Which share of Ga replaced by Sc gives Ga3PO7 (R3m) the wanted lattice parameter c

Finding the share of Ga replaced by Sc at which the lattice parameter c of Ga3PO7 (R3m) is 7.17 Å, within 0.02 Å, took several LDA calculations in VASP, which I describe below. I should add that I can only run the calculations at 0, 33.3, 66.7 and 100 % and at nothing in between.

The first setting was 33.3 %, with a result of 6.94 Å.

This was below the target, but with only one run I could not tell which direction to take, so I tried 0 % next and got 6.70 Å.

Drawing a straight line through the last two results puts the target at roughly 65 %. The closest setting I could use was 66.7 %, and there the result was 7.13 Å.

Since the last step helped but did not go far enough, I pushed on to 100 %, where the result was 7.18 Å.

Since this lies within the tolerance, the search was complete after four runs.

Interpolating between the runs, exactly 7.17 Å would be reached at about 93.3 %.